The question is at which strain along [0001] under uniaxial stress the maximum zone-centre phonon frequency without LO shift of Re (P6_3/mmc) reaches 151.15 cm⁻¹, within 0.50 cm⁻¹. I answer it with PET-MAD-S 1.6 calculations in UPET 0.3.1. I can run the calculation at 0, +1, +2 and +3 % and at no other setting.

My first setting was 0 %, which gives 154.00 cm⁻¹. The first run was at the end of the setting range, and its value was too high. With only one direction left, I moved to +2 %, which gave 149.17 cm⁻¹. A linear estimate from the last two points puts the target near +1.2 %. I ran the closest setting, +1 %, and got 151.27 cm⁻¹. That meets the target within tolerance. I ended the search after three runs.